# Finding a crystal with a given volume per atom among crystals of space group Imma

The search covers 11 crystals of space group Imma, with the goal of a volume per atom of 8.84 Å³ within 0.70 Å³. One candidate at a time is calculated with PBE, run in the unnamed plane-wave code. Each candidate's mean atomic mass, which is already available, is given in the table below.

| candidate | mean atomic mass (u) |
|---|---|
| SiO2 | 20 |
| H | 1 |
| HfSi2 | 78 |
| Si2O | 24 |
| BaH | 69 |
| Zn | 65 |
| N | 14 |
| C | 12 |
| HfPt2 | 190 |
| SiC2 | 17 |
| Si2Ge | 43 |

Among crystals of space group Imma, a higher mean atomic mass has mostly gone together with a larger volume per atom in earlier results, and the search uses this as a guide. For C, the first candidate, the result is 6.61 Å³. The value is below the target. The next candidate therefore has a higher mean atomic mass: Si2O, at 24 u, gives 18.88 Å³. Joining the last two results with a straight line points to a mean atomic mass of about 14 u. Among those still untried, N (14 u) is nearest, and its result is 9.16 Å³. Its result matches the target of 8.84 Å³ within the tolerance, so the search stops after three runs with this crystal.